Matching the mean nearest-neighbour distance of La2MgZrO6 (P2_1/c) to a target by changing the strain along [100] under uniaxial stress

This section finds the strain along [100] under uniaxial stress that gives La2MgZrO6 (P2_1/c) a mean nearest-neighbour distance of 2.1778 Å. The tolerance is 0.0006 Å. MACE-MPA-0 calculations in MACE are used. The choice of setting is limited to -0.75, 0, +0.75 and +1.5 %.

At 0 %, the first run gives 2.1742 Å. The current result is too low. It is known that stretching a crystal usually moves its atoms apart. This points to +0.75 %, which gives 2.1779 Å. The result meets the target of 2.1778 Å within the tolerance. The search ends after two runs.